Which pressure brings the maximum atomic spin moment of Ga2FeTe4 (P-42m) to 3.025 μB? We accept results within 0.009 μB. Each run is done with Quantum ESPRESSO 7.5 at the PBE level. Runs can be done at 0, 1.5, 3 and 6 GPa and nowhere else. Any answer has to come from one of these settings.

The first run, at 3 GPa, gives 3.004 μB.
We are below the target. With one point the direction is unclear, so the next run is at 1.5 GPa. It yields 3.048 μB.
The target of 3.025 μB lies between the results for 1.5 GPa and 3 GPa. These two settings are neighbours. Neither result falls within the tolerance. The nearest is 3 GPa, at 3.004 μB. A linear estimate puts the matching setting at about 2.3 GPa.